## Screening crystals that contain barium by their elastic constant C33

The task is to find, among 14 crystals that contain barium, one with an elastic constant C33 of 41 GPa (within 10 GPa). Candidates are calculated one by one using LDA in SIESTA.

From earlier calculations, we already know the formation energy of every candidate. The table lists them.

```
candidate,structure,formation energy (eV/atom)
Ba2ZrSnO6,P4/mmm,-3.239
BaNa2S2,P-3m1,-1.741
Ba2TaPO6,P4/mmm,-2.983
BaLi2S2,P-3m1,-1.865
BaPb2P2,P-3m1,-0.368
BaSrH4,P4/mmm,-0.713
BaAlS2F,P4/mmm,-2.380
BaSrNb2O6,P4/mmm,-3.464
BaZrN2,R-3m,-1.751
BaAg2S2,P-3m1,-1.068
BaNiAgP2,I-4m2,-0.542
K2BaS2,P-3m1,-1.740
BaMg2Bi2,P-3m1,-0.699
BaSrW2O8,I-4,-3.055
```

In earlier results for crystals that contain barium, the elastic constant C33 was mostly lower where the formation energy was higher. This helps decide which candidate to try.

For BaSrW2O8, the first candidate, the calculation gives 100 GPa. The result is too high. We move to BaAlS2F, whose formation energy is higher at −2.380 eV/atom, and get 142 GPa. BaAlS2F went the wrong way, which shows that the formation energy alone does not settle it. Since the result is too high, we turn to K2BaS2, which has a higher formation energy (−1.740 eV/atom). It gives 43 GPa. This is the crystal we were looking for, so the search stops here.